## Crystals that contain zinc with a chosen elastic constant C44

Which of these 8 crystals that contain zinc has an elastic constant C44 of 17.69 GPa, within 2.00 GPa? The elastic constant C44 is calculated with PBEsol in Quantum ESPRESSO, one candidate at a time. For each candidate, the volume per atom is known from earlier calculations:

```json
[
  {"candidate": "ZnCdHgTe3 (P3m1)", "volume per atom (Å³)": 32.28},
  {"candidate": "MgZn2Se2S (I-4m2)", "volume per atom (Å³)": 22.38},
  {"candidate": "MgZnSeS (R3m)", "volume per atom (Å³)": 22.38},
  {"candidate": "MgZnCdTe3 (P3m1)", "volume per atom (Å³)": 31.79},
  {"candidate": "LiZnPtSn (F-43m)", "volume per atom (Å³)": 15.60},
  {"candidate": "ZnAl2O4 (spinel)", "volume per atom (Å³)": 9.48},
  {"candidate": "MgZnSe2 (R3m)", "volume per atom (Å³)": 24.16},
  {"candidate": "ZnAlPd (half-Heusler)", "volume per atom (Å³)": 16.77}
]
```

As a guide, earlier results show that crystals that contain zinc with a larger volume per atom mostly have a lower elastic constant C44.

The first crystal calculated is ZnCdHgTe3. Its elastic constant C44 is 14.04 GPa. That is too low, so the next candidate has a smaller volume per atom: MgZnCdTe3, with 31.79 Å³. It gives 12.45 GPa. MgZnCdTe3 breaks the rule of thumb, moving away from the target. So the volume per atom is only a rough guide, and the search goes on from here. To bring the value up, a crystal with a smaller volume per atom is needed. MgZnSe2, with a volume per atom of 24.16 Å³, gives 15.87 GPa. That matches 17.69 GPa within the tolerance, so this crystal is the one sought, found after three runs.